The aim was to find the biaxial strain in the (110) plane at which the volume per atom of FeSi (P2_13) came to 10.1 Å³, within 0.1 Å³. The runs used PET-MAD-S 1.6 in UPET 0.3.1. Only a fixed set of settings was available for the simulations: -4.5, -3, -1.5 and 0 %.

Starting at -3 %, the calculation returned 10.3 Å³. The value so far was too high. Since stretching a crystal usually gives it more volume, the next run used -4.5 %, which gave 10.1 Å³. That was close enough to 10.1 Å³, and the search ended after two runs.